The question for Ga3As2P (Imm2) is which share of Ga replaced by In puts its mean nearest-neighbour distance at 2.62 Å, allowing 0.01 Å either way. We find out with PET-OMat-S calculations in UPET 0.3.1. Calculations were possible only at 0, 33.3, 66.7 and 100 %.

The first run, at 0 %, gives 2.42 Å. Because the starting setting was already at the edge of the range, a result that is too low leaves the search with only one direction to move in. Trying 66.7 % next gives 2.51 Å. That moved in the right direction, though not far enough. The next run is further on, at 100 %, with 2.62 Å. That is close enough to the target of 2.62 Å, and the search stops after three runs.